The question is which of 14 crystals that contain scandium has a band gap of 0.490 eV, within 0.100 eV. I calculated the band gap one candidate at a time with PBEsol in Quantum ESPRESSO. Here is the formation energy for each candidate, taken from earlier calculations:

```
candidate,structure,formation energy (eV/atom)
ScInAs4N6,P3m1,0.24
Y2ScInN4,R-3m,-1.41
YSc4InN6,P2/m,-1.65
Ba3Sc2O6,I4/mmm,-3.13
Sc6Al3Ga2InN12,P-1,-1.33
Sc6TlSnB2,Fm-3m,-0.52
ScAlGaN3,Cm,-1.23
La2Sc4GaInN8,Cmmm,-1.17
ScMnCoMo,P4mm,-0.03
ScAl3N4,Pm,-1.53
ScAlO3,R-3c,-3.28
ScFeBi2O6,C2/m,-1.68
YSc2GaN4,Imm2,-1.46
ScAu7Pt,Imm2,-0.30
```

I chose the next candidate using a trend from earlier results: for crystals that contain scandium, a higher formation energy mostly means a smaller band gap.

For YSc2GaN4, my first candidate, the band gap is 0.295 eV. To bring the value up, YSc4InN6 is chosen for its lower formation energy (-1.65 eV/atom). Result: 0.440 eV. So this crystal is the answer, after two runs.